Finding the pressure that gives Ni6Cu2PdSn3 (P-3m1) a wanted change in volume per atom

The question here concerns Ni6Cu2PdSn3 (P-3m1): what pressure brings its change in volume per atom to -2.15 %, give or take 0.10 %? Calculations with PBEsol, carried out in SIESTA 5.4.2, provide the answer. The calculations, however, can only be carried out at 1.5, 3, 4.5 and 6 GPa, and at no other settings.

We begin at 1.5 GPa, where the calculation yields -0.77 %. The first run already used a setting at one end of the available range, and its value came out too high. Only settings on one side of it are therefore left to try, so the search moves on to 4.5 GPa, which gives -2.20 %. Since this is within the tolerance, no further runs are needed, and the search ends after two runs.